A step-by-step search among crystals of space group P2 that contain silicon for a target formation energy

We have 12 crystals of space group P2 that contain silicon. We want one with a formation energy of -0.5178 eV/atom, give or take 0.0900 eV/atom. Each candidate is calculated separately with PBE in CP2K. Each candidate has a known mean atomic mass. The following table lists them.

| candidate | mean atomic mass (u) |
|---|---|
| TaVMoSi6 | 55 |
| HfSiGeSe6 | 84 |
| TiVMoSi6 | 40 |
| HfSiGePbO8 | 51 |
| SiGeSnO6 | 35 |
| HfSiGeTe6 | 116 |
| HfSiSnO6 | 47 |
| SiGeSnSe6 | 77 |
| TiSiCO6 | 20 |
| ZrSiSnO6 | 37 |
| SiGeSnPbO8 | 46 |
| ZrTaSi2Ge2 | 79 |

Earlier work on crystals of space group P2 that contain silicon gives us a hint. If the mean atomic mass is higher, the formation energy is mostly higher as well. We follow this hint when choosing.

The search starts at ZrTaSi2Ge2. There the formation energy is -0.4202 eV/atom. The value lies above the target. The next candidate should have a lower mean atomic mass. SiGeSnSe6 has 77 u, and it gives -0.1066 eV/atom. Here the rule of thumb fails. SiGeSnSe6 moved us away from the target. The mean atomic mass does not explain everything. We continue. Since the value is too high, a candidate with a lower mean atomic mass is chosen. TaVMoSi6 (55 u) gives -0.4691 eV/atom. That is a match. The crystal meets the target of -0.5178 eV/atom, and the search ends after three runs.